# Searching crystals of three elements for a wanted maximum atomic spin moment

Among 13 crystals of three elements, we looked for one with a maximum atomic spin moment of 1.96 μB, within 0.20 μB. The maximum atomic spin moment was calculated with PBE+U in VASP 6.6.1, candidate by candidate.

Earlier work had computed the volume per atom for all candidates. The values follow.

| candidate | volume per atom (Å³) |
|---|---|
| NbVO5 (Pnma) | 17.3 |
| K5MnF9 (Pmc2_1) | 18.2 |
| BaGdZn (Pnma) | 33.4 |
| Cs3Fe2F9 (P6_3/mmc) | 19.7 |
| MnRu2O4 (I4_1/amd) | 11.2 |
| EuNiSb (Pnma) | 22.4 |
| LiCrF5 (P2_1/c) | 14.1 |
| GdGa10Ni2 (Cmcm) | 16.8 |
| FeCo4O5 (P-1) | 10.0 |
| Na4FeF7 (F-43m) | 17.4 |
| Gd2Ag3Ru (P6_3/mmc) | 20.9 |
| Rb2V4O9 (P4_2/m) | 17.0 |
| Li5V2O6 (Cc) | 9.4 |

We relied on a trend seen in crystals of three elements. Where the volume per atom was larger, the maximum atomic spin moment was mostly larger too. The next candidate was picked on that basis.

We started with Cs3Fe2F9. It gave 4.39 μB. Above the target. A crystal with a smaller volume per atom was needed. We took LiCrF5 (14.1 Å³), which gave 2.01 μB. That result lay within the tolerance. This was the crystal looked for, found after two runs.